# Controlling the density of MgNi3C (Pm-3m) with the biaxial strain in the (001) plane

The question here is at which biaxial strain in the (001) plane the density of MgNi3C (Pm-3m) comes to 6.49 g/cm³, to within 0.01 g/cm³. Calculations with PBEsol in the unnamed plane-wave code are used to find it. Only the following settings can be computed: -1, 0, +1 and +2 %.

Our starting point is +2 %. There the result is 6.39 g/cm³.
The result is too low. Physics helps with the next choice here: stretching a crystal usually lowers its density. Following this, we move to +1 %, which gives 6.48 g/cm³.
This is within the tolerance, so the search ends here.